**Which biaxial strain in the (001) plane gives ZrTi3NbN5 (I4mm) the wanted volume per atom**

At which biaxial strain in the (001) plane does ZrTi3NbN5 (I4mm) reach a volume per atom of 10.18 Å³, to within 0.03 Å³? This is settled by r2SCAN calculations run in VASP 6.6.1. Available settings for the runs: -1.2, 0, +1.2 and +2.4 %, and no others.

Starting point 0 % yields 10.38 Å³. Current result is too high, and stretching a crystal usually gives it more volume. That points to −1.2 %, which comes out at 10.19 Å³. That is within tolerance, so the search stops here.